Finding the biaxial strain in the (0001) plane at which GeO2 (P3_221) reaches a target density

For GeO2 (P3_221), we look for the biaxial strain in the (0001) plane that gives a density of 4.19 g/cm³ within 0.01 g/cm³. Each run is a calculation with PBEsol in VASP. Only the settings 0, +1, +2 and +3 % can be used in the calculations.

A first calculation is made at 0 %. The result is 4.25 g/cm³. The value obtained so far is too high. Since stretching a crystal usually lowers its density, the next run uses +1 %, which gives 4.19 g/cm³. With this value the target of 4.19 g/cm³ is met within the tolerance, and the search is finished.